### Search among crystals that contain manganese for a target maximum atomic spin moment

Which of 9 crystals that contain manganese has a maximum atomic spin moment of 2.879 μB, within 0.070 μB? The search answers this by calculating one candidate at a time with WC in Quantum ESPRESSO. The table shows the mean nearest-neighbour distance for each candidate. These values were obtained in earlier calculations.

| candidate | structure | mean nearest-neighbour distance (Å) |
|---|---|---|
| MnPt | CsCl type | 2.6692 |
| MnAu | CsCl type | 2.7417 |
| MnNiSb | half-Heusler | 2.5239 |
| MnAl | CsCl type | 2.5258 |
| MnCoRuSi | F-43m | 2.4851 |
| MnNi | CsCl type | 2.4878 |
| MnNi2Sn | Heusler | 2.5900 |
| MnCuSb | half-Heusler | 2.5929 |
| MnCoNiRu | Pmmm | 2.5067 |

For crystals that contain manganese, earlier results link mean nearest-neighbour distance and maximum atomic spin moment. A higher value of one mostly comes with a higher value of the other. The choice of candidates follows this. The first candidate is MnCuSb. Its maximum atomic spin moment comes out as 3.840 μB. This result is too high. A crystal with a smaller mean nearest-neighbour distance is therefore next. This is MnCoRuSi, with a mean nearest-neighbour distance of 2.4851 Å. It gives 2.880 μB. The tolerance is met. The search ends after two runs.